The aim is to find the strain along [111] under uniaxial stress at which the mean nearest-neighbour distance of BP (zinc blende) reaches 1.966 Å, within 0.001 Å. This is determined by calculations with r2SCAN in VASP. Calculations are available only at -0.75, 0, +0.75 and +1.5 %.

The first setting tested was 0 %, giving 1.962 Å. Because stretching a crystal usually moves its atoms apart, a result that is too low indicates on which side the next setting lies. +0.75 % was therefore run, giving 1.964 Å.

A linear estimate from the last two results places the target near +1.50 %. The closest available setting is +1.5 %, which gave 1.966 Å. This is within the tolerance of the target, and the search was ended after three runs.